The search covers 11 crystals of space group I4/mmm, looking for a basal-plane thermal expansion coefficient at 300 K of 11.59 ×10⁻⁶/K within 0.50 ×10⁻⁶/K. I calculated the basal-plane thermal expansion coefficient at 300 K for one candidate at a time, with PBEsol in VASP.

The table below lists the shear modulus for each candidate, as known from earlier calculations.

| candidate | shear modulus (GPa) |
|---|---|
| WSi2 | 200 |
| TaAs2 | 92 |
| TaGa3 | 87 |
| Sr2Bi | 20 |
| TaNi2 | 81 |
| VAl3 | 105 |
| V2Sn | 82 |
| NbGa3 | 97 |
| ScAu2 | 54 |
| Al3Cu | 36 |
| HfAu2 | 40 |

Among crystals of space group I4/mmm, a higher shear modulus has mostly gone with a smaller basal-plane thermal expansion coefficient at 300 K in earlier results. I used that to guide the choice.

The first candidate is VAl3, and its basal-plane thermal expansion coefficient at 300 K comes out at 9.69 ×10⁻⁶/K. Since the value falls short, the next candidate is TaGa3, whose shear modulus of 87 GPa is lower. The result is 11.19 ×10⁻⁶/K. This is close enough to the target of 11.59 ×10⁻⁶/K, so the search ends here, after two runs.